Finding the share of Zn replaced by Hg at which Zn2TeS (P3m1) has the wanted volume per atom

The question for Zn2TeS (P3m1) is at which share of Zn replaced by Hg its volume per atom reaches 25.18 Å³, within 0.30 Å³. We answer it with PBEsol calculations in VASP. The setup allows runs at 0, 25, 50, 75 and 100 % only, and nothing in between.

Our first calculation was done at 75 %. It gives 28.26 Å³. Too high, and with one run we do not know in which direction to change the setting. The second run, at 100 %, gives 29.96 Å³. From a linear estimate through the last two points, the target lies near 30 %. We ran the closest available setting, 25 %, and obtained 25.07 Å³. That meets the target of 25.18 Å³ within the tolerance, which ends the search after three runs.